Calculations with PBEsol in Quantum ESPRESSO, done one candidate at a time, were used to find which of 14 silicon vacancies has a defect formation energy of 11.7 eV, within 0.4 eV. Earlier calculations give the following outward shifts of the neighbours for the candidates:

| candidate | crystal structure | defect | mean outward shift of neighbours (Å) |
|---|---|---|---|
| TaWMo2Si8 | Pmmm | Si vacancy (next to 4 Mo, 5 Si and 1 Ta), cell of 23 atoms | 0.00 |
| Si3Ge2C | I-4m2 | Si vacancy (next to 2 Ge and 2 Si), cell of 29 atoms | −0.36 |
| Si | Ia-3 | Si vacancy, cell of 31 atoms | −0.41 |
| ZrHfSi2O8 | I-4m2 | Si vacancy (site 2 of 2), cell of 35 atoms | 0.05 |
| W2Mo2Si7Ge | Pm | Si vacancy (site 1 of 7), cell of 23 atoms | −0.03 |
| NbSi2 | P6_222 | Si vacancy, cell of 26 atoms | −0.02 |
| Si5GeN8 | Pm | Si vacancy (site 3 of 5), cell of 27 atoms | 0.12 |
| Si2GeN4 | Pm | Si vacancy (site 4 of 4), cell of 27 atoms | 0.07 |
| WMoSi2C4 | P3m1 | Si vacancy (site 2 of 2), cell of 31 atoms | 0.23 |
| Si2Ge3SnN8 | Imm2 | Si vacancy, cell of 27 atoms | 0.44 |
| NbSi2C3 | P3m1 | Si vacancy (site 1 of 2), cell of 23 atoms | 0.23 |
| W2MoSi4Ge2 | Fmm2 | Si vacancy (next to 2 Ge, 3 Mo, 3 Si and 2 W), cell of 26 atoms | 0.00 |
| LaIrSi3 | I4mm | Si vacancy (4-fold site), cell of 24 atoms | 0.03 |
| Ru4SiGe3 | R3 | Si vacancy, cell of 31 atoms | 0.03 |

In silicon vacancies, the outward shift of the neighbours and defect formation energy have mostly moved together in earlier results: a larger outward shift of the neighbours, a higher defect formation energy. That is used to pick the next candidate.

The first run, for the Si vacancy in Si, gives 1.7 eV.

Since the value is too low, a larger outward shift of the neighbours is needed. The Si vacancy in Si2GeN4, with 0.07 Å, gives 11.8 eV.

This crystal meets the target within the tolerance. Total: two runs.